# Finding the strain along [110] under uniaxial stress that gives Cu2ZnSnSe4 (I-42m) the wanted volume per atom

The question is at which strain along [110] under uniaxial stress the volume per atom of Cu2ZnSnSe4 (I-42m) comes to 23.252 Å³, within 0.010 Å³. It is settled by HSE06 calculations run in the unnamed code. The settings open to us are limited to -2.4, -1.6, -0.8 and 0 %.

At -0.8 % the result is 23.335 Å³.

Next run: -1.6 %, chosen because the value is too high and stretching a crystal usually gives it more volume. It gives 23.248 Å³.

This is within the tolerance, so the search ends.